### Which of the crystals of space group I4mm reaches a wanted effective electron mass

Using PBE in Quantum ESPRESSO 7.5, I calculate the effective electron mass of 12 crystals of space group I4mm one at a time until one gives 0.59 mₑ within 0.02 mₑ.

Earlier calculations provide the band gap for each candidate, as follows.

```
candidate   band gap (eV)
ScGaInN3             0.74
BaSrZr2O6            3.27
Sr2CaTi2O7           1.87
YBiTeO2              0.74
ScBiSO2              1.69
ScBiSeO2             1.25
YScAlN3              0.45
CaYScO4              3.50
Ba3SrCl4F4           5.50
Sr2CaZr2O7           3.16
Sc4Al2GaN7           0.35
Sr2CaHf2O7           3.71
```

For crystals of space group I4mm, a larger band gap has mostly gone with a larger effective electron mass in earlier results, and this guided my choice.

The first candidate is Sr2CaHf2O7, with an effective electron mass of 0.52 mₑ.

The last result falls short, so I turn to Ba3SrCl4F4, whose band gap of 5.50 eV is larger. This gives 0.60 mₑ.

So this crystal is the one I was looking for, found after two runs.